# The maximum gap near the Fermi level of SiO2 (rutile) as a function of share of O replaced by F

For SiO2 (rutile), the share of O replaced by F is sought at which the maximum gap near the Fermi level equals 3.7 eV to within 0.2 eV. The calculations employ PBEsol and were run in VASP. Prior to these calculations, the crystal structures had been relaxed with PBE. Runs are possible at 0, 6.25, 12.5 and 25 % and at no other settings.

The initial run was made at 25 % and produced 1.7 eV.

The starting setting was the most extreme one available. Its value fell short of the target. Settings on the far side do not exist, so the search moved the other way. With 12.5 %, the value is 3.1 eV.

A straight line through the last two runs reaches the target at about 7.1 %. The nearest available setting is 6.25 %, which gave 3.8 eV.

This value agrees with the target of 3.7 eV within the tolerance, and the search ends here.